The aim is to find the biaxial strain in the (100) plane at which the strain normal to the plane of As3N5 (Imm2) reaches −0.09 %, within 0.03 %. This is determined from SevenNet-0 calculations in SevenNet. The available settings are limited to -2.4, -1.2, +1.2 and +2.4 %.

The first run, at +2.4 %, gives −0.20 %.

The next run uses +1.2 % and gives −0.10 %. It was chosen because the value so far is too low and a crystal that is stretched in a plane usually gets thinner across it. This run is within the tolerance. No further settings are tried.